### Finding the pressure that gives NaLiI6O16 (P-4) the volume per atom we want

The question here is simple: which pressure gives NaLiI6O16 (P-4) a volume per atom of 12.68 Å³, to within 0.20 Å³? We answer it step by step with PBE calculations in the unnamed plane-wave code. Only the following settings are available for the runs: 0, 2.5, 5 and 10 GPa.

We begin at 0 GPa, which gives 16.45 Å³. At the moment the value is too high. It helps to recall that pressure lowers the volume per atom. Following this, we choose 5 GPa, and the result is 13.84 Å³. That step was in the right direction but fell short, so we continue to 10 GPa, which gives 12.72 Å³. That is close enough to the target of 12.68 Å³, and we can stop.

The runs discussed above are collected in the table below, in the order in which they were carried out.

```
pressure (GPa)  volume per atom (Å³)
0                              16.45
5                              13.84
10                             12.72
```